The question here is which of 12 sheets that contain molybdenum has a work function of 4.589 eV, within 0.060 eV, where the work function is calculated with LDA in GPAW one candidate at a time.

Earlier calculations already give the mean nearest-neighbour distance of each candidate, as listed in the table below.

| candidate | mean nearest-neighbour distance (Å) |
|---|---|
| ReMoSe4 | 2.484 |
| MoSnS4 | 2.413 |
| VWMoS6 | 2.346 |
| TaMoSe4 | 2.525 |
| MoSeS | 2.419 |
| TaWMoS6 | 2.386 |
| ReMoTe4 | 2.657 |
| NbWMoS6 | 2.384 |
| ReMoS4 | 2.362 |
| MoSe2 | 2.498 |
| NbMoS4 | 2.394 |
| MoS2 | 2.375 |

Earlier results for sheets that contain molybdenum show that those with a larger mean nearest-neighbour distance mostly have a smaller work function, and this guides which candidate to try next.

Starting with MoS2, the work function is 5.917 eV.

That is too high, so a crystal with a larger mean nearest-neighbour distance is next: TaMoSe4, whose mean nearest-neighbour distance is 2.525 Å. It gives 5.660 eV.

Because the result is too high, we choose ReMoTe4 next, whose mean nearest-neighbour distance of 2.657 Å is larger. Its value is 4.623 eV.

With this result the search is complete, as this crystal is the one we set out to find.